Which pressure gives BaNi2As2 (I4/mmm) a volume per atom of 18.108 Å³, within 0.200 Å³? This is determined with PBEsol in GPAW 26.7.0. Runs are possible only at the following settings: 0, 4, 8 and 16 GPa.

A first run at 16 GPa yields 16.235 Å³.

The value so far is too low. Since pressure lowers the volume per atom, the next run uses 8 GPa, which gives 17.659 Å³.

By a straight line through the last two runs, the target lies near 5.5 GPa. At 4 GPa, the nearest available setting, the result is 18.466 Å³.

No setting meets the tolerance. The target of 18.108 Å³ lies between the results for the neighbouring settings 4 GPa and 8 GPa, but neither is close enough. The closer is 4 GPa, with 18.466 Å³. A straight line between the two reaches the target at about 5.8 GPa.